Which of 12 films with (0001) faces reaches a work function of 4.52 eV, within 0.06 eV? To answer this, I computed the work function of one candidate at a time with PBE in SIESTA. Table 1 lists the mean nearest-neighbour distance of each candidate, taken from earlier calculations.

```
candidate      crystal structure                              film  mean nearest-neighbour distance (Å)
Sc2Se2O(0001)                  –            7 Å, Se at the surface                                 2.43
Ti(0001)                     hcp                            16.2 Å                                 2.80
Zr3Hf(0001)             P6_3/mmc                             5.1 Å                                 2.93
Cu2Ag(0001)                    –            7 Å, Cu at the surface                                 2.74
MgTl2(0001)                    –            7 Å, Tl at the surface                                 2.96
TiAg(0001)                     –            9 Å, Ag at the surface                                 2.82
Ga3Pt2(0001)                   –           10 Å, Ga at the surface                                 2.60
Sn3F(0001)                     –  12 Å, H-capped, F at the surface                                 2.42
La3Y(0001)                     –            9 Å, La at the surface                                 3.66
Ni3S2(0001)                  R32                             7.0 Å                                 2.23
In2Ag(0001)                    –            7 Å, In at the surface                                 2.85
In(0001)                    R-3m                            22.7 Å                                 3.35
```

I chose candidates using a trend seen in earlier results for films with (0001) faces: those with a larger mean nearest-neighbour distance mostly have a smaller work function. The search opened with Sc2Se2O(0001), which yielded 4.81 eV. This is too high, so I turned to a crystal with a larger mean nearest-neighbour distance: Cu2Ag(0001), whose mean nearest-neighbour distance is 2.74 Å. It gave 4.51 eV. The crystal thus meets the criterion, and the search was complete after two runs.